### Finding the biaxial strain in the (111) plane at which MgO (rock salt) reaches a target mean nearest-neighbour distance

The aim here is to find the biaxial strain in the (111) plane at which the mean nearest-neighbour distance of MgO (rock salt) equals 2.140 Å to within 0.001 Å. The calculations use rigid-ion Morse as implemented in LAMMPS 22 Jul 2025. Calculations are available only at -1, 0, +1 and +2 %.

The search starts at 0 %, where the result is 2.120 Å. It is known that stretching a crystal usually moves its atoms apart. Given a result that is too low, the search continued with +2 %, which gave 2.140 Å. The result is close enough to 2.140 Å to lie within the tolerance, so the search stops here.